Using PBE in VASP, we will search for the share of Cl replaced by I at which the mean nearest-neighbour distance of NaCl (rock salt) comes to 3.189 Å, allowing a deviation of 0.020 Å. In this tutorial, the only settings we can run are 0, 25, 50, 75 and 100 %.

The first calculation, at 25 %, gives 2.976 Å. That is too low. With only one run, we do not yet know which way to go, so a second run is made at 50 %. It gives 3.071 Å. Using a straight line through the two latest results, the estimate is about 81 %. The closest setting we can use is 75 %, and it yields 3.179 Å. That is within the tolerance of the target, so the search is finished.

Below, each run from the steps above appears once, in the same order as in the text.

\begin{tabular}{lr}
\hline
share replaced (\%) & mean nearest-neighbour distance (Å) \\
\hline
25 & 2.976 \\
50 & 3.071 \\
75 & 3.179 \\
\hline
\end{tabular}